## Searching crystals of three elements for a target effective hole mass

To find which of 11 crystals of three elements reaches an effective hole mass of 2.19 mₑ within 0.03 mₑ, the candidates are calculated one after another with GPAW at the GLLB-SC level. Before these calculations, all structures were relaxed using r2SCAN+D3(BJ).

For each of the candidates, the band gap has already been calculated in earlier work, and these values are collected in the table below.

```
candidate          band gap (eV)
SnSeS (Pm)                   1.5
BiSbS3 (Cm)                  1.8
CdAsSe3 (R-3)                1.8
Bi3SbS6 (Cm)                 1.8
Ga3InSe4 (Cm)                1.4
NbS2Cl2 (C2/m)               2.4
Sn3Se2S4 (P-1)               2.0
Ga2SeS (P6_3mc)              2.3
W3SeS5 (Cm)                  1.6
Hf3Se2S4 (P-1)               1.7
Sb4Se3S3 (Pmn2_1)            1.8
```

Earlier results for crystals of three elements point to a common trend: where the band gap is larger, the effective hole mass is mostly larger as well. This relation guided the choice of candidates. The first calculation, for SnSeS, returns 0.54 mₑ. Because the last value is too low, Ga2SeS is chosen next for its larger band gap of 2.3 eV, yielding 0.44 mₑ. The result for Ga2SeS has moved away from the target, contrary to the rule of thumb, so the band gap is evidently not all that matters. Since the target is undershot, the next candidate is NbS2Cl2, whose band gap is larger at 2.4 eV, and it returns 2.20 mₑ. This crystal is therefore the one that was sought, and the search ended there.